For CuAu (P4/mmm), runs with LDA in the unnamed code were used to locate the biaxial strain in the (001) plane that gives an in-plane stress of 0.756 GPa ± 0.100 GPa. The search is restricted to the computed settings, namely -1, -0.5, +0.5 and +1 %.

The first run, at -1 %, gives -1.949 GPa. As more stretching needs more tensile stress, and the value obtained so far was too low, the search continued with +0.5 %. The result was 0.784 GPa. The search therefore ends, having required two runs in total. By interpolation between runs, the setting for exactly 0.756 GPa is about +0.485 %.